To find which of 10 crystals of space group I4_1/amd that contain oxygen has a band gap of 3.8 eV within 0.2 eV, candidates are calculated one at a time with PBEsol in FLEUR MaX-R8.1. The calculations start from structures that had already been relaxed with r2SCAN. The table below gives the mean atomic mass of every candidate, which is known in advance.

```
candidate,mean atomic mass (u)
SnO2,50.24
ZnCuO2,40.23
ZrO2,41.07
LiAlO2,16.48
ZnCdO2,52.45
TiO2,26.62
LiScO2,20.97
LiInO2,38.44
LiGaO2,27.17
HfSiO4,45.10
```

In earlier results for crystals of space group I4_1/amd that contain oxygen, mean atomic mass and band gap have mostly moved in opposite directions, a higher mean atomic mass going with a smaller band gap. This helps decide which candidate to try. First, LiGaO2 is calculated. Its band gap is 3.4 eV. That is too low, so a crystal with a lower mean atomic mass comes next: TiO2, whose mean atomic mass is 26.62 u. It gives 2.1 eV. With TiO2, the value moved the wrong way despite the rule of thumb, showing that the mean atomic mass alone does not decide the outcome. The search continues from here. Since the value is too low, the search turns to a lower mean atomic mass, choosing LiAlO2 (16.48 u). It gives 6.1 eV. On a straight line through the two latest results, the target corresponds to a mean atomic mass near 22.31 u. Next is LiScO2, the closest of those left at 20.97 u. It gives 3.9 eV. This is the crystal the search was looking for, found after four runs.